To determine the biaxial strain in the (100) plane at which Al2Ru (Fddd) attains an in-plane stress of -2.36 GPa, within 0.40 GPa, a series of HSE06 calculations was carried out in the unnamed code. Calculations are available only at -1, -0.5, +0.5 and +1 %, so the search is confined to these settings.

The search begins at -1 %, where the value is -4.47 GPa. Because more stretching needs more tensile stress, a result that is too low points to the side of the range where +0.5 % lies, and the run at that setting gave 2.08 GPa. According to a linear estimate from the last two runs, the target lies near -0.52 %. At -0.5 %, the nearest setting available, the calculation yields -2.18 GPa. This is close enough to the target of -2.36 GPa, and the search ended after three runs.

The complete series of runs, in the order in which it was carried out, is given in the following table.

| strain (%) | in-plane stress (GPa) |
|---|---|
| -1 | -4.47 |
| 0.5 | 2.08 |
| -0.5 | -2.18 |